### Biaxial strain in its plane as a route to a target film height in CaH2O2 (single layer)

This search looks for the biaxial strain in its plane at which the film height of CaH2O2 (single layer) equals 4.157 Å, to within 0.009 Å. All runs are done with PBEsol in CP2K. Runs can only be done at -3, -1.5, 0, +1.5 and +3 %.

At 0 %, the first value is 4.211 Å. This is above the target, and one run cannot tell which way to move. A second run at +1.5 % gives 4.174 Å. The change was in the right direction but too small. Continuing to +3 % gives 4.130 Å. No available setting meets the target. The neighbouring settings +1.5 % and +3 % give results on either side of 4.157 Å, but both miss the tolerance. Closest is +1.5 %, at 4.174 Å. Linear interpolation puts the target at about +2.1 %.